The question here is at which pressure the band gap of MoTe4Br (P-1) reaches 0.769 eV, within 0.010 eV. We answer it with LDA calculations in GPAW 26.7.0. We took structures that had already been relaxed with r2SCAN+D3(BJ). Runs can be done at 0, 1, 2 and 4 GPa, but not at any setting in between or beyond.

A first calculation at 2 GPa yields 0.626 eV. The value is below the target, but one run alone cannot tell us which way to move. A second run at 1 GPa gives 0.717 eV.

Drawing a straight line through the last two points puts the target near 0.4 GPa, so we run at 0 GPa, the closest setting available, and get 0.762 eV. This lies within the tolerance, and we stop here after three runs.

Here is the full list of runs, kept in the order in which we made them.

| pressure (GPa) | band gap (eV) |
|---|---|
| 2 | 0.626 |
| 1 | 0.717 |
| 0 | 0.762 |